# Screening crystals that contain selenium for a wanted maximum zone-centre phonon frequency without LO shift

Goal: a maximum zone-centre phonon frequency without LO shift of 224 cm⁻¹ ± 5 cm⁻¹ among 11 crystals that contain selenium. Candidates are calculated one by one (LDA, CP2K 2026.2).

Each candidate's bulk modulus, taken from earlier calculations, is listed below.

| candidate | bulk modulus (GPa) |
|---|---|
| Sn3Se4S2 (Cm) | 38.6 |
| Zn2TeSe (I-42d) | 62.6 |
| Zn4Te3Se (P4mm) | 24.7 |
| In2Se2S (P-3m1) | 36.7 |
| Ga4TeSe2S (R3m) | 32.2 |
| ScSb3Te2Se4 (R3m) | 41.5 |
| GeSb4Se4 (P-3m1) | 50.5 |
| Bi2SbSe3 (P3m1) | 47.5 |
| HgSe (zinc blende) | 57.0 |
| Sn4Se3S5 (P3m1) | 39.4 |
| InBiSe3 (C2/m) | 41.2 |

Among crystals that contain selenium, a higher bulk modulus has mostly gone with a lower maximum zone-centre phonon frequency without LO shift in earlier results, and the choice follows this.

Bi2SbSe3 comes first and yields 187 cm⁻¹. Too low, hence InBiSe3, with bulk modulus 41.2 GPa, which is lower. It gives 194 cm⁻¹. Too low. Next is In2Se2S, whose bulk modulus is lower (36.7 GPa). Result: 225 cm⁻¹. This is the crystal sought. The search took three runs.